**Finding the pressure that gives MgZnO2 (P3m1) a chosen mean nearest-neighbour distance**

At which pressure does the mean nearest-neighbour distance of MgZnO2 (P3m1) reach 1.9905 Å, within 0.0020 Å? This section answers the question with PBE+D3 calculations in SIESTA. The runs can only be made at the following settings: 0, 2.5, 5, 7.5 and 10 GPa.

At 5 GPa, the first run gives a value of 1.9671 Å. To correct a value that is too low, we use the fact that pressure usually brings the atoms closer together. This leads to 2.5 GPa, and the run gives 1.9788 Å. A linear estimate from the last two runs puts the target near 0.0 GPa. The nearest setting we can use is 0 GPa. It gives 1.9916 Å. This meets the tolerance, and the search finishes.